### Finding a chosen maximum gap near the Fermi level among nitrogen-doped crystals

Here the question is which of 9 nitrogen-doped crystals gives a maximum gap near the Fermi level of 1.763 eV. A deviation of 0.060 eV is allowed. The maximum gap near the Fermi level is calculated candidate by candidate, using PBEsol in VASP.

Each candidate's change in volume per atom comes from an earlier calculation. The table gathers these values.

```
candidate,crystal structure,defect,change in volume (%)
Mg2ZnO3,I4/mmm,"N-doped, cell of 30 atoms",-0.01
LaTa3O9,C2/m,"N-doped, cell of 26 atoms",0.81
Zn2Al3InO8,Cm,"N-doped, cell of 28 atoms",0.34
WSb2O6,P-1,"N-doped, cell of 36 atoms",-0.51
Si3GeC4,P3m1,"N-doped, cell of 32 atoms",-0.46
AgGaS2,I-42d,"N-doped, cell of 32 atoms",-3.27
ZnCdSeS,Pmm2,"N-doped, cell of 32 atoms",-3.06
InCuO2,R-3m,"N-doped, cell of 28 atoms",0.23
SiO2,P4_2/mnm,"N-doped, cell of 24 atoms",0.86
```

For nitrogen-doped crystals, earlier results link two properties. When the change in volume per atom is larger, the maximum gap near the Fermi level is mostly larger. The search follows this trend. Start with N-doped WSb2O6. The calculation gives 0.985 eV. The result is below the target. A crystal with a larger change in volume per atom is needed. N-doped LaTa3O9 has a change in volume per atom of 0.81 %, and it gives 1.693 eV. The value falls short. So the search moves to a larger change in volume per atom. Next is N-doped SiO2, with 0.86 %. It yields 4.349 eV. In all, three runs were made. None of them gave the wanted crystal. By the rule that guided the search, its change in volume per atom should be between 0.81 % and 0.86 %. No untried candidate has a change in volume per atom in that range. The closest value, 1.693 eV, was found for N-doped LaTa3O9.